**GeSb2Te4 (single layer): biaxial strain in its plane required for a target mean nearest-neighbour distance**

Calculations with PBEsol in Quantum ESPRESSO 7.5 determine at which biaxial strain in its plane the mean nearest-neighbour distance of GeSb2Te4 (single layer) reaches 2.942 Å within 0.001 Å. Runs exist for -0.75, 0, +0.75 and +1.5 % and for no other setting.

We start at 0 %, which gives 2.950 Å. The value so far is too high. Since stretching a crystal usually moves its atoms apart, the next setting is -0.75 %, which gives 2.943 Å. The target of 2.942 Å is thus met within tolerance, after two runs.